Using PET-MAD-S 1.6 in UPET 0.3.1, we search for the strain along [001] under uniaxial stress that gives RbNaS (P4/nmm) a transverse strain of 0.341 %, within 0.030 %. The choice is limited to -1, -0.5, +0.5 and +1 %, because runs were possible only at these settings.

Starting at -0.5 % gives a value of 0.162 %.

Up to this point the value was too low. It is known that a crystal that is stretched in one direction usually shrinks across it, so the search moved to -1 % and obtained 0.333 %. This meets the target within the tolerance, which ended the search.